### Co2NiPtSi4 (Pm): matching a target volume per atom by adjusting the pressure

Using VASP with PBEsol, we search for the pressure at which Co2NiPtSi4 (Pm) has a volume per atom of 12.34 Å³, to within 0.02 Å³. Runs can be done at 0, 1.5, 3, 4.5 and 6 GPa, but not at any setting in between or beyond.

The first run, at 0 GPa, gives 12.39 Å³.

Physics helps here: pressure lowers the volume per atom. As the current value is too high, we move to 1.5 GPa. The result is 12.30 Å³. We stop here without a hit. The results for 0 GPa and 1.5 GPa bracket 12.34 Å³, and no setting lies between these two. Neither is within the tolerance. The closer one is 1.5 GPa, giving 12.30 Å³, and a straight-line estimate puts the target at about 0.8 GPa.